## Tuning the minimum direct gap of CuI (zinc blende) by varying the pressure

In this example, the pressure is sought at which the minimum direct gap of CuI (zinc blende) reaches 2.78 eV, within 0.01 eV. The question is answered by calculations with HSE06 in VASP. For the relaxation of the crystal structures, which was done before these calculations, PBEsol had been used. Runs are restricted to a fixed set of settings, namely 0, 0.5, 1 and 2 GPa.

A value of 2.74 eV is found in the first run, which is made at 0 GPa.

The search was started at an extreme setting, and the result came out too low. Only one direction is left open. With 0.5 GPa, the next run yields 2.76 eV.

From the last two runs, a straight line gives about 1.00 GPa for the target. The closest available setting, 1 GPa, is chosen, and 2.78 eV is found.

The target is therefore met within the tolerance, and the search ends here after three runs.